Matching a target lattice parameter a within a set of crystals of space group Pm-3m that contain nitrogen

We search 11 crystals of space group Pm-3m that contain nitrogen for a crystal with a lattice parameter a of 4.1454 Å, accepting deviations up to 0.0200 Å. Each candidate is calculated separately with LDA in SIESTA 5.4.2. Already available for every candidate is the mean atomic mass, listed in the following table.

<table>
<tr><th>candidate</th><th>mean atomic mass (u)</th></tr>
<tr><td>Ti3AlN4</td><td>28.3</td></tr>
<tr><td>HfIn3N4</td><td>72.4</td></tr>
<tr><td>Zr3HfN4</td><td>63.5</td></tr>
<tr><td>Sc3AlN</td><td>35.2</td></tr>
<tr><td>Mg3H3N</td><td>12.8</td></tr>
<tr><td>Hf3InN4</td><td>88.3</td></tr>
<tr><td>ScIn3N4</td><td>55.7</td></tr>
<tr><td>YSc3N</td><td>47.6</td></tr>
<tr><td>TiAl3N4</td><td>23.1</td></tr>
<tr><td>Ti3AlN</td><td>36.9</td></tr>
<tr><td>Sc3InN</td><td>52.7</td></tr>
</table>

In earlier results for crystals of space group Pm-3m that contain nitrogen, those with a higher mean atomic mass have mostly shown a larger lattice parameter a too, and the selection of candidates relies on this. For TiAl3N4, with which the search opens, the result is 4.0810 Å. The result is below the target, so we continue with Ti3AlN4, a candidate with a higher mean atomic mass (28.3 u), and obtain 4.1584 Å. This lies within the tolerance around the target of 4.1454 Å, so this crystal is the one sought, found after two runs.